The question was at which uniaxial strain along z the energy above the undeformed crystal of Ir (fcc) came to 2.9 meV/atom, within 0.8 meV/atom. This was answered by r2SCAN calculations in the unnamed code. Only the settings +0.5, +1, +1.5, +2, +2.5 and +3 % were available for runs.

The series began at +1.5 %, with a result of 6.1 meV/atom. The value so far was too high. Since the energy rises as the crystal is deformed further, the next run used +0.5 %, on the side this pointed to, and gave 0.7 meV/atom. The target lay between the results at +0.5 % and +1.5 %, so the next run was at +1 %, between them. It gave 2.7 meV/atom. This result was close enough to the target of 2.9 meV/atom, within the tolerance, and the search was finished.